### Volume per atom of FeNi2SbO6 (R3) as a function of biaxial strain in the (0001) plane

For FeNi2SbO6 (R3), the volume per atom should be 10.529 Å³, within 0.020 Å³. Which biaxial strain in the (0001) plane gives this? PBE calculations in VASP 6.6.1 are used to find out. We can run the calculation at -2, -1, 0, +1 and +2 % only.

Start at 0 %. The result is 10.423 Å³. At this point the value is too low. The next setting follows from a known fact: stretching a crystal usually gives it more volume. So we take +2 %. This gives 10.625 Å³. Draw a straight line through the last two results. It meets the target near +1.0 %. So the next run is at +1 %, which gives 10.525 Å³. This is within the tolerance. The search ends.